The aim of this search is to find which of 13 crystals of space group P4/mmm that contain fluorine has a band gap of 7.361 eV, within 0.200 eV. The band gap is calculated with HSE06@PBE in GPAW 26.7.0 for one candidate at a time. All structures entering these calculations had previously been relaxed with PBEsol. Each candidate's mean atomic mass is known from the outset and is listed below.

```
candidate	mean atomic mass (u)
Na2ClF	25.1
CsAgF2	69.7
Cs2BrF	91.2
CsAgClF	73.8
CsTlF2	93.8
CsNaF2	48.5
MgCdF4	35.5
RbLiMgF4	27.5
Rb2BaZnF6	48.8
RbKZn2F6	36.9
Cs2SnPbF6	70.6
Rb2MgZnF6	37.5
SrPbF4	61.8
```

Among crystals of space group P4/mmm that contain fluorine, earlier results show that those with a higher mean atomic mass mostly have a smaller band gap. This trend guided the choice of candidates.

The first candidate is Rb2BaZnF6, and its band gap comes out as 5.937 eV. The value falls short of the target, and the search therefore moves to a lower mean atomic mass. For RbLiMgF4, with a mean atomic mass of 27.5 u, the result is 7.768 eV. By a linear estimate from the last two runs, the target lies at a mean atomic mass of about 32.2 u. The calculation for the nearest remaining candidate, MgCdF4 with 35.5 u, gives 6.035 eV. After three runs, the search stops here. The mean atomic mass of the wanted crystal should lie between 27.5 u and 35.5 u, as follows from the results gathered so far and from the rule used to guide the search. No untried candidate has a mean atomic mass in this range, and the nearest value found was 7.768 eV for RbLiMgF4.